The search runs over 11 crystals that contain potassium. The target elastic constant C11 is 271.4 GPa, within 10.0 GPa. One candidate at a time gets a MACE-MPA-0 calculation in MACE.

Earlier calculations already give the volume per atom for each candidate. The table shows them.

| candidate | structure | volume per atom (Å³) |
|---|---|---|
| K3AuO | Pm-3m | 29.268 |
| KZn4SbO3 | P-6m2 | 18.539 |
| KNa2AuO2 | I4mm | 18.846 |
| K6BiAs | P4/mmm | 37.039 |
| CsKI2 | P-3m1 | 53.050 |
| KGdSn2O6 | P4/mmm | 13.528 |
| K2NbBiO6 | Fm-3m | 14.399 |
| KLaZrO4 | P4/nmm | 16.540 |
| KAg3O2 | P-3m1 | 23.491 |
| KNi2Hg9 | P6/mmm | 25.172 |
| KSr2AsCl2 | P-6m2 | 32.221 |

We can lean on earlier results for crystals that contain potassium. In those, the elastic constant C11 is mostly lower where the volume per atom is larger. So we pick candidates with that in mind.

We start with KNi2Hg9. The result is 42.9 GPa.

That is too low. So we want a crystal whose volume per atom is smaller. We take KGdSn2O6, with a volume per atom of 13.528 Å³. It gives 276.9 GPa.

This meets 271.4 GPa within the tolerance. So the search has found its crystal.